## Searching crystals that contain lead for a given minimum direct gap

The aim is a crystal with a minimum direct gap of 2.15 eV, within 0.05 eV, chosen from 13 crystals that contain lead. Candidates are calculated one by one with LDA in CP2K 2026.2. Earlier calculations give me the mean nearest-neighbour distance for each candidate, as follows.

```
candidate	mean nearest-neighbour distance (Å)
Pb2TeSe (C2/m)	3.06
Zn3PbS4 (P3m1)	2.35
CaZr2PbO6 (P4/mmm)	2.20
ZrTiPb2O6 (P4mm)	2.05
ZrTiPb2O6 (Pmm2)	2.01
MgPbSe2 (R3m)	2.64
Zr2Pb3S7 (I4/mmm)	2.57
CdPbS2 (R-3m)	2.76
SiPbC2 (P3m1)	1.97
Ti2SiPbO8 (P3m1)	1.72
MgCdPb2O4 (P4mm)	2.15
TiPb3O6 (P4/mmm)	2.12
RbPbBr3 (cubic perovskite)	3.11
```

Among crystals that contain lead, a larger mean nearest-neighbour distance has mostly gone with a smaller minimum direct gap in earlier results, so I let that steer the search.

The first candidate is ZrTiPb2O6 (P4mm). It gives 1.91 eV. Too low, then. I move to SiPbC2, whose mean nearest-neighbour distance is smaller at 1.97 Å, and get 1.74 eV. The rule of thumb does not hold for SiPbC2, whose result moved away from the target. Evidently the mean nearest-neighbour distance is not everything. The search goes on. Since the value lies below the target, I choose a crystal with a smaller mean nearest-neighbour distance. This is Ti2SiPbO8 (1.72 Å), which gives 2.16 eV. The result lies within the tolerance of the target, which makes this the crystal I wanted.